# Selecting a crystal with a target Young's modulus from crystals that contain barium

From 10 crystals that contain barium, a crystal with a Young's modulus of 46 GPa, within 7 GPa, was sought. Each candidate was calculated individually with PBE in GPAW. The table below gives the formation energy for each candidate, as obtained in previous calculations.

```
candidate                  formation energy (eV/atom)
BaRuO3 (cubic perovskite)                     -1.7192
BaS (rock salt)                               -2.1107
BaSe (rock salt)                              -2.0599
Ba2Ta2O7 (Fd-3m)                              -2.8435
Ba2AlAs (Amm2)                                -0.6374
BaSrHfTiO6 (F-43m)                            -3.1872
Ba2ZrTiO6 (P4mm)                              -3.1609
Ba2AgAuBi2 (P-6m2)                            -0.7489
BaPb3Te4 (Pm-3m)                              -0.7080
Ba2LaNbO6 (Fm-3m)                             -2.9839
```

Candidates were selected using the trend found earlier for crystals that contain barium: a higher formation energy mostly came with a lower Young's modulus.

The search began with Ba2Ta2O7, which gave 219 GPa. The value was above the target. A crystal with a higher formation energy, Ba2AgAuBi2 at -0.7489 eV/atom, was calculated next and yielded 54 GPa. The straight line through the previous two results reached the target at a formation energy of about -0.6473 eV/atom. Among those left, Ba2AlAs was nearest, at -0.6374 eV/atom, and its result was 43 GPa. This crystal met the requirement, and the search ended after three runs.